Problem: find the share of Na replaced by Li for which the band gap of NaCNO (R3m) is 4.82 eV, within 0.02 eV. Method: calculations with PBE, carried out in Quantum ESPRESSO 7.5. We are restricted to runs at 0, 33.3, 66.7 and 100 %.

We start at 0 %. The result is 4.44 eV.
Next comes 66.7 %, which gives 4.68 eV. It is chosen because the first run, made at the extreme setting, gave a value that was too low, so only settings on the opposite side are left to try.
The direction was right, the step too short. A run at 100 %, further in the same direction, gives 4.82 eV.
So 100 % is the setting we were looking for: it gives 4.82 eV, which meets the target, and it took three runs to get there.

Every calculation mentioned above appears in the table below, listed in the order it was run.

| share replaced (%) | band gap (eV) |
|---|---|
| 0 | 4.44 |
| 66.7 | 4.68 |
| 100 | 4.82 |